Among 10 crystals that contain molybdenum, the crystal with a band gap of 1.400 eV, within 0.020 eV, was searched for by calculating candidates individually with GLLB-SC in GPAW. The structures were not relaxed in this step but had already been optimised with rev-vdW-DF2.

Below, the candidates are listed together with their previously known mean atomic mass.

| candidate | structure | mean atomic mass (u) |
|---|---|---|
| W2Mo2TeSe7 | Pm | 103.33 |
| Mo4Te5Se3 | Pm | 104.89 |
| MoTeSe | P-3m1 | 100.84 |
| Mo4Te7S | Pm | 109.09 |
| WMoSe2S2 | P3m1 | 83.64 |
| WMoTe3Se | Pmm2 | 123.59 |
| MoS2 | P6_3/mmc | 53.36 |
| WMoO6 | P2_1/m | 46.97 |
| W3MoSe8 | Pmm2 | 106.60 |
| WMoTe3S | Pm | 115.77 |

In previous work on crystals that contain molybdenum, crystals with a higher mean atomic mass were found for the most part to have a smaller band gap. This observation informed the order in which candidates were examined.

The first candidate, WMoTe3S, gave a band gap of 0.876 eV. Since the value was too low, WMoSe2S2 was calculated next, its mean atomic mass of 83.64 u being lower. The result was 1.298 eV. With the result below the target, the search moved to MoS2, whose mean atomic mass is lower at 53.36 u, and obtained 1.402 eV. As the value lies within the tolerance, this is the crystal sought, found after three runs.